Using ABINIT 10.8.3 with LDA, we calculate the band gap of 10 crystals that contain tin one at a time, until one reaches 3.70 eV within 0.10 eV. Below, each candidate is listed with its volume per atom from earlier calculations.

```json
[
  {"candidate": "SnO2", "structure": "P6_3mc", "volume per atom (Å³)": 12.494},
  {"candidate": "InNiSn", "structure": "half-Heusler", "volume per atom (Å³)": 18.670},
  {"candidate": "LiInSn", "structure": "half-Heusler", "volume per atom (Å³)": 23.902},
  {"candidate": "V3Sn", "structure": "Pm-3n", "volume per atom (Å³)": 14.298},
  {"candidate": "Si3SnO8", "structure": "Cmmm", "volume per atom (Å³)": 8.610},
  {"candidate": "SnAs", "structure": "rock salt", "volume per atom (Å³)": 22.788},
  {"candidate": "MgSnAs2", "structure": "I-42d", "volume per atom (Å³)": 26.758},
  {"candidate": "HfSnO4", "structure": "Cmmm", "volume per atom (Å³)": 11.948},
  {"candidate": "GeSnO4", "structure": "F-43m", "volume per atom (Å³)": 24.069},
  {"candidate": "SnPbO3", "structure": "cubic perovskite", "volume per atom (Å³)": 13.166}
]
```

Earlier results for crystals that contain tin show that those with a larger volume per atom mostly have a smaller band gap. This guides the choice of candidates.

First up is HfSnO4: 2.47 eV.

Too low. Moving to a smaller volume per atom, we try Si3SnO8 (8.610 Å³) and get 3.73 eV.

With this result, the crystal that was looked for is found after two runs.